# Determination of the biaxial strain in the (0001) plane at which Zr3CN (R-3) attains a specified mean nearest-neighbour distance

At which biaxial strain in the (0001) plane does the mean nearest-neighbour distance of Zr3CN (R-3) come to 2.2420 Å, to within 0.0010 Å? This is answered here by PBEsol calculations using Quantum ESPRESSO. No settings other than -3, -2, -1 and 0 % are available for runs.

The search is begun at -1 %, where 2.2583 Å is found. A value that is too high has been obtained up to this point. Given that stretching a crystal usually moves its atoms apart, the next run is made at -2 %. The result is 2.2501 Å.

The last two runs, joined by a straight line, put the target at roughly -3.0 %. The run is made at -3 %, the nearest available setting, and gives 2.2425 Å. The target of 2.2420 Å is thus reached within the tolerance, and the search ends here.

The following table lists every run mentioned in the preceding text, in the sequence in which the runs were made.

| strain (%) | mean nearest-neighbour distance (Å) |
|---|---|
| -1 | 2.2583 |
| -2 | 2.2501 |
| -3 | 2.2425 |